# Which of the crystals of three elements has the wanted Debye temperature

The aim is to find, among 14 crystals of three elements, one with a Debye temperature of 314.65 K, within a tolerance of 20.00 K. The calculations use PET-OMat-S in UPET 0.3.1 and are done one candidate at a time.

The following table lists the known mean atomic mass of each candidate.

| candidate | structure | mean atomic mass (u) |
|---|---|---|
| HfTi2C3 | P-3m1 | 51.71 |
| GaCuS2 | P4/mmm | 49.35 |
| VMoN2 | R-3m | 43.73 |
| CdPbSe2 | P6_3mc | 119.39 |
| HfPdSi2 | Pmc2_1 | 85.27 |
| TiAgIr2 | P4/mmm | 135.04 |
| CoCuSi4 | R-3m | 39.14 |
| Fe3PdPt3 | R3 | 122.74 |
| HgRu2Si | P4/mmm | 107.70 |
| MgCd2Te3 | I-4m2 | 105.32 |
| Ti3Cu2Mo | P4/mmm | 61.11 |
| Cr3Ru3P2 | Pm | 65.14 |
| MgCuSe2 | R3m | 61.45 |
| AlCoCu | P3m1 | 49.82 |

Among crystals of three elements, a higher mean atomic mass has mostly gone with a lower Debye temperature in earlier results. We use this to pick the next candidate.

For the first candidate, GaCuS2, the Debye temperature comes out as 372.72 K. The value is too high, which points to a higher mean atomic mass. The next choice, Ti3Cu2Mo at 61.11 u, yields 324.42 K. This is the crystal we were looking for, and the search ends here.